## A crystal with the wanted band gap among crystals of space group Cmc2_1

The task is to find, among 14 crystals of space group Cmc2_1, one with a band gap of 2.75 eV within 0.20 eV. The band gap is calculated with PBEsol in VASP, candidate by candidate. Earlier calculations give the following volume per atom for the candidates:

```
candidate    volume per atom (Å³)
Mg2CdSeS2                   24.33
Al2O3                       13.28
Ba2YInSe5                   28.87
NaSi2N3                     10.63
Cd2HgTe3                    34.36
Ga3AsN2                     14.32
NiS                         15.28
CuSi2N3                     10.56
MgZn2TeSe2                  25.49
Y3ScO6                      13.23
Li2La2GaSi2                 21.03
Si2SnC3                     11.92
ZnCd2S3                     22.78
Ti2SeN2                     18.20
```

Among crystals of space group Cmc2_1, a larger volume per atom has mostly gone with a smaller band gap in earlier results, and the choice follows this.

The first candidate is Ba2YInSe5, with a band gap of 1.06 eV.

The result is below the target, so the next candidate has a smaller volume per atom. Li2La2GaSi2, at 21.03 Å³, gives 0.00 eV.

Contrary to the rule of thumb, Li2La2GaSi2 moved the result away from the target. Volume per atom alone does not decide it, and we go on. Since the value is too low, we pick CuSi2N3, whose volume per atom is smaller at 10.56 Å³. The result is 2.62 eV.

This crystal is therefore the one looked for. Search complete after three runs.